Task: find which of 11 crystals of three elements has a minimum direct gap of 0.532 eV, within 0.090 eV. The minimum direct gap is calculated for one candidate at a time with PBEsol in VASP. The following formation energies come from earlier calculations on the candidates.

```
candidate          formation energy (eV/atom)
GaIn3P4 (R3m)                         -0.2267
TiSi5N8 (I-4)                         -1.1629
ZrPbN2 (R-3m)                         -0.7330
In7As2P5 (C2)                         -0.1987
ScInN2 (Pmma)                         -0.9016
ScIn3O6 (P-3m1)                       -2.0505
ScInO3 (R3)                           -2.5622
SrCa2P2 (P-3m1)                       -1.1447
Sc2TeS2 (Immm)                        -1.6989
LiCu3O2 (R-3m)                        -0.7639
Mg3Hg2Te5 (I-4m2)                     -0.5417
```

For crystals of three elements, the minimum direct gap is mostly smaller where the formation energy is higher, according to earlier results. The next candidate is chosen on this basis.

ScInO3 comes first and gives 3.109 eV. Too high. A candidate with a higher formation energy is next, GaIn3P4 (-0.2267 eV/atom), which gives 0.481 eV. This crystal is the match, found after two runs.